The aim is to find, among 11 crystals of four elements, one whose minimum direct gap comes to 1.168 eV, within 0.200 eV. I ran PBE in VASP for one candidate at a time.

Here are the candidates with their mean atomic mass, which I had before the search.

```
candidate          mean atomic mass (u)
Sc2Sb2Te5Se (Pm)                    105
Mg2SiSnN4 (I-4)                      31
ZnCd3HgTe5 (R3m)                    124
ZnIn4CdO8 (F-43m)                    55
Li8TiGeO8 (Amm2)                     17
CdPb5Se2S4 (C2/m)                   120
ZrHfPb2S6 (Pmm2)                     88
NaLaW2O8 (I-4)                       55
TiSiN2O (Cm)                         24
BaCaHf2O6 (P4mm)                     63
CuBiSeO (P4/nmm)                     92
```

The choice of candidates follows earlier results for crystals of four elements: there, those whose mean atomic mass is higher mostly have a minimum direct gap that is smaller. The search began with BaCaHf2O6, which gave a minimum direct gap of 3.818 eV. To bring the value down, I turned to a crystal with a higher mean atomic mass. That was ZnCd3HgTe5, at 124 u, which gave 0.194 eV. The last two results place the target at a mean atomic mass of about 108 u on a straight line. Nearest among the remaining crystals is Sc2Sb2Te5Se (105 u), which gave 0.915 eV. A linear estimate from the last two results points to a mean atomic mass of about 98 u. Among those left, CuBiSeO with 92 u comes closest, and its result was 0.314 eV. CuBiSeO did not follow the rule of thumb: its result moved away from the target. So the mean atomic mass is only part of the picture, and the search continued. Since the result was too low, the next candidate needed a lower mean atomic mass. I chose ZrHfPb2S6, with 88 u, and got 1.315 eV. Since this result is within the tolerance, I stopped here. This is the crystal the search was for.